Problem: find the strain along [001] under uniaxial stress for which the density of CaWO4 (I4_1/a) is 6.129 g/cm³, within 0.010 g/cm³. Method: calculations with PBEsol, carried out in SIESTA 5.4.2. Only the settings -3, -1.5, 0, +1.5 and +3 % are available for the runs, so the answer has to be one of these.

The first run, at +3 %, gives 6.079 g/cm³.

It is known that stretching a crystal usually lowers its density. Since the value so far is too low, this points the search toward 0 %, and that setting gives 6.185 g/cm³.

A straight line through the last two runs reaches the target at about +1.6 %. The nearest available setting is +1.5 %, which gives 6.132 g/cm³.

Since this value lies within the tolerance, no further run is needed.